The question is at what biaxial strain in the (001) plane the volume per atom of LiZnPS4 (I-4) equals 21.73 Å³, give or take 0.04 Å³. Each run is a SevenNet-l3i5 calculation in SevenNet. Only a fixed set of settings can be run here: -4.5, -3, -1.5 and 0 %.

At −3 %, the result is 21.48 Å³. We are too low at the moment. Since stretching a crystal usually gives it more volume, 0 % is the sensible next step. It comes out at 21.97 Å³. A straight line through the last two runs reaches the target at about −1.5 %. The nearest available setting is −1.5 %, which gives 21.73 Å³. Close enough to the target of 21.73 Å³. The search ends after three runs.